Determination of the pressure that gives ScAlN2 (R3m) a prescribed minimum direct gap

The aim is to establish the pressure for which the minimum direct gap of ScAlN2 (R3m) lies within 0.006 eV of 4.490 eV. To this end, runs at several settings were made with HSE06 in VASP 6.6.1. All structures used here were first relaxed with r2SCAN. It should be understood that results can be obtained solely at 0, 4, 8 and 16 GPa.

The first run, at 0 GPa, gives 4.372 eV. The first run used a setting at one end of the available range, and its result was too low. Only settings on one side therefore remain, and the next run uses 4 GPa, which gives 4.405 eV.

On a linear estimate from the preceding two runs, the target should be met near 14.3 GPa. The next run is at 16 GPa, the nearest setting available, and gives 4.490 eV. The deviation from the target is within the tolerance, and the search ends here.